Using PBE in Quantum ESPRESSO, the in-plane stress of HfMoN2 (P-3m1) is calculated at several values of the biaxial strain in the (0001) plane until it comes to 14.47 GPa, within 2.00 GPa. The available settings are -3, -1.5, +1.5 and +3 %. Runs at other values are not possible.

The first run, at -3 %, gives -18.69 GPa. Current value: too low. Because more stretching needs more tensile stress, the search moves toward +1.5 %. Result: 7.23 GPa.

From the last two results, a straight line meets the target at roughly +2.8 %. The run at +3 %, the closest available, gives 13.23 GPa. This is within the tolerance, so the search stops here.